# Searching among crystals of space group P3m1 for a crystal with a chosen elastic constant C11

The aim is to find which of 13 crystals of space group P3m1 has an elastic constant C11 of 90.13 GPa, within 2.00 GPa, calculating one candidate at a time with r2SCAN+D3(BJ) in VASP 6.6.1.

Each candidate's mean nearest-neighbour distance, taken from earlier calculations, appears in the following table.

```
candidate,mean nearest-neighbour distance (Å)
HfTiS4,2.48
AlSiPS,2.28
ZrHfS4,2.55
SnSeS,2.62
Ga4TeSeS2,2.43
Al4TeSe2S,2.47
AlGaIn2P4,2.42
AlGaInAs3,2.47
AlGePS,2.32
AlSnPS,2.42
AlGaInSb3,2.68
InAlSb2,2.71
In4TeSeS2,2.64
```

Guiding the choice is a rule from earlier results for crystals of space group P3m1: as mean nearest-neighbour distance rises, elastic constant C11 mostly falls.

Starting with Al4TeSe2S, the calculation gives 97.94 GPa. Since the result is above the target, ZrHfS4 is chosen next for its larger mean nearest-neighbour distance of 2.55 Å. Its result is 147.80 GPa. Against the rule of thumb, ZrHfS4 lands further from the target, which shows that mean nearest-neighbour distance alone does not decide. The search continues. Since the result is too high, InAlSb2 is chosen next for its larger mean nearest-neighbour distance of 2.71 Å, and it gives 90.95 GPa. That matches 90.13 GPa closely enough, so the search stops after three runs.